Aim: find which of 11 films with (11-20) faces that contain arsenic has an electron affinity of 5.1 eV, within 0.1 eV. The electron affinity is calculated with PBE in CP2K 2026.2, one candidate at a time. The structures used here come from a relaxation with PBEsol. That step came first. The band gap of every candidate is known from earlier calculations:

```json
[
  {"candidate": "GaIn2SbAs2(11-20)", "crystal structure": "P3m1", "film": "8.6 Å", "band gap (eV)": 0.8},
  {"candidate": "In3As2N(11-20)", "crystal structure": "P3m1", "film": "8.1 Å", "band gap (eV)": 0.5},
  {"candidate": "Al2GaAs3(11-20)", "crystal structure": "P3m1", "film": "6.0 Å", "band gap (eV)": 0.2},
  {"candidate": "In3Sb2As(11-20)", "crystal structure": "P3m1", "film": "6.8 Å", "band gap (eV)": 0.3},
  {"candidate": "Al2InAsP2(11-20)", "crystal structure": "P3m1", "film": "4.0 Å", "band gap (eV)": 2.1},
  {"candidate": "AlInAsP(11-20)", "crystal structure": "R3m", "film": "6.1 Å", "band gap (eV)": 0.5},
  {"candidate": "Ga4SbAsP2(11-20)", "crystal structure": "R3m", "film": "10.0 Å", "band gap (eV)": 0.6},
  {"candidate": "SrZnCdAs2(11-20)", "crystal structure": "P3m1", "film": "8.6 Å", "band gap (eV)": 0.6},
  {"candidate": "Al4GaSbAs4(11-20)", "crystal structure": "R3m", "film": "4.1 Å", "band gap (eV)": 1.7},
  {"candidate": "Al3As2P(11-20)", "crystal structure": "P3m1", "film": "4.0 Å", "band gap (eV)": 2.1},
  {"candidate": "Ga5As3P2(11-20)", "crystal structure": "R3m", "film": "7.9 Å", "band gap (eV)": 1.1}
]
```

The choice uses a trend seen before in films with (11-20) faces that contain arsenic. Crystals of this kind with a larger band gap mostly have a smaller electron affinity. The first candidate, Al3As2P(11-20), gives 3.9 eV. The result is too low. Next is a crystal with a smaller band gap: In3As2N(11-20), with 0.5 eV. It gives 4.4 eV. Below the target. Next candidate: Al2GaAs3(11-20), with a smaller band gap of 0.2 eV. Result: 5.0 eV. This crystal meets the target. The search is complete.